This search looks for the biaxial strain in the (111) plane at which AlFe3 (Fm-3m) reaches a magnetocrystalline anisotropy per volume of -0.20 MJ/m³, within 0.04 MJ/m³. I ran the calculations with PBEsol in VASP. Only the settings -2, -1, 0, +1 and +2 % are open to me for calculations.

I began with a run at +2 %, which gave -0.44 MJ/m³. Because the first result was too low at the extreme setting, only one side of the range is left to search. I took 0 % next and obtained 0.00 MJ/m³. From a straight line through the last two runs I expected the target near +0.9 %. The run at +1 %, the nearest setting, gave -0.22 MJ/m³. The result lies within the tolerance of the target, so no further runs are needed.